## Searching crystals of space group Pc that contain sulfur for a given effective hole mass

Among 12 crystals of space group Pc that contain sulfur, which one has an effective hole mass of 0.43 mₑ, within 0.02 mₑ? I find out with r2SCAN calculations in VASP, one crystal at a time.

The table below lists the band gap of each candidate, taken from earlier calculations.

```
candidate	band gap (eV)
Li2ZnSnS4	2.8
Li2MnSnS4	1.9
Ga2Cu2Te3S	0.4
Li2MgSnSe2S2	2.7
HfSnS4	0.7
Li2MgSnS4	3.1
Cd2Pb2TeSe2S	0.8
ZrSnS4	0.7
ZnAg2SiSO3	1.3
ZnCd2HgS4	1.1
Li2MgSnSe3S	2.5
HfTiS4	0.6
```

Among crystals of space group Pc that contain sulfur, earlier results show that a larger band gap mostly comes with a larger effective hole mass. So I use the band gap to decide which candidate to try. I begin the search with Ga2Cu2Te3S and obtain 0.21 mₑ. Since the value is too low, I move to Cd2Pb2TeSe2S, whose band gap is larger at 0.8 eV. The result is 0.66 mₑ. From a linear estimate through the last two results, I expect the target near a band gap of 0.6 eV. The closest remaining candidate is HfTiS4, at 0.6 eV. It yields 0.42 mₑ. So this crystal is the one I wanted, and I stop here.